Locating the strain along [110] under uniaxial stress at which ZrC (rock salt) attains a required volume per atom

Using Quantum ESPRESSO with PBEsol, we determined which strain along [110] under uniaxial stress brings the volume per atom of ZrC (rock salt) to 12.60 Å³, allowing a deviation of 0.02 Å³. Runs are available at -1.5, 0, +1.5 and +3 % and at no other settings.

A calculation at 0 % gives a value of 12.71 Å³. The value obtained so far is too high. Since stretching a crystal usually gives it more volume, the next run was made at -1.5 %, which gives 12.60 Å³. This meets the target within the tolerance, and the search is therefore complete.